**Selecting from crystals of space group P-43m by volume per atom**

The aim is to find, among 11 crystals of space group P-43m, one with a volume per atom of 12.9 Å³ (tolerance 1.0 Å³). Each candidate is calculated in turn with PET-OMAD-S in UPET 0.3.1. Listed below is the mean atomic mass of each candidate, already known:

| candidate | mean atomic mass (u) |
|---|---|
| Si4GeC3 | 27.63 |
| Na2Ca3Te4 | 75.18 |
| Al3InSb4 | 85.35 |
| GaB3N4 | 19.77 |
| Cu4I3Cl | 83.79 |
| Si3GeC4 | 25.62 |
| SiGeAs8C4 | 53.44 |
| LuPtBi | 193.01 |
| Sc3GaN4 | 32.58 |
| NbCu3Se4 | 74.93 |
| Lu3ScAu4Sn4 | 152.72 |

The choice is guided by earlier results for crystals of space group P-43m: where the mean atomic mass is higher, the volume per atom is mostly larger.

Starting with NbCu3Se4, the volume per atom comes out as 21.8 Å³. Above the target, hence SiGeAs8C4 next, whose mean atomic mass of 53.44 u is lower. Result: 69.9 Å³. The result for SiGeAs8C4 went against the expected trend, so factors besides the mean atomic mass matter. The search goes on. Since the value is too high, we pick GaB3N4 with its lower mean atomic mass (19.77 u) and obtain 7.1 Å³. A straight line through the last two results puts the target at a mean atomic mass of about 22.88 u. Closest among those left is Si3GeC4 (25.62 u), which gives 10.7 Å³. Since the value is too low, we pick Sc3GaN4 with its higher mean atomic mass (32.58 u) and obtain 13.5 Å³. The target, 12.9 Å³, is met within tolerance, so the search ends with this crystal after five runs.